At which biaxial strain in the (111) plane does the volume per atom of CsCl (CsCl type) reach 32.92 Å³, within 0.06 Å³? Calculations with PBEsol in Quantum ESPRESSO answer this. Runs could be performed at -1.5, -0.75, 0, +0.75 and +1.5 % and at no other settings.

To begin with, a run at 0 % gives 33.47 Å³. The value so far was too high. Since stretching a crystal usually gives it more volume, the next run moved to -0.75 %, which gave 33.19 Å³. The last two runs, joined by a straight line, point to about -1.47 %. The closest available setting, -1.5 %, gives 32.94 Å³. That result is within the tolerance, and no further runs were needed.